Searching crystals of space group P3m1 for a chosen Debye temperature

Our goal is a Debye temperature of 213.5 K, within 5.0 K, among 16 crystals of space group P3m1. We compute the Debye temperature of one candidate after another with Stillinger-Weber in LAMMPS 22 Jul 2025. The mean atomic mass is known for all candidates. The table collects it.

| candidate | mean atomic mass (u) |
|---|---|
| Zn3Hg3Se2S4 | 90 |
| Cd3HgTe2S2 | 107 |
| Cd3Hg3SeS5 | 98 |
| Cd4Hg2Se3S3 | 99 |
| Zn2CdTeSe2 | 88 |
| Zn2CdHgSe2S2 | 83 |
| Zn4Hg2Te3Se3 | 107 |
| CdHg2Te2S | 133 |
| Hg6Se5S | 136 |
| ZnCdSe2 | 84 |
| Zn2CdTe2Se | 96 |
| Zn6TeSe3S2 | 68 |
| ZnCdHgS3 | 79 |
| Zn4TeS3 | 61 |
| Cd3Hg3TeS5 | 102 |
| Cd8Te4SeS3 | 99 |

The choice follows a trend seen in earlier results for crystals of space group P3m1. Those with a higher mean atomic mass mostly have a lower Debye temperature.

Our first choice, Zn3Hg3Se2S4, yields 242.1 K. We need a lower value, so we choose Cd3Hg3TeS5, with a higher mean atomic mass of 102 u. Its result is 231.5 K. Too high. A higher mean atomic mass should help, so we try Cd3HgTe2S2 (107 u) and get 212.1 K. That value matches the target, 213.5 K, and the search ends after three runs.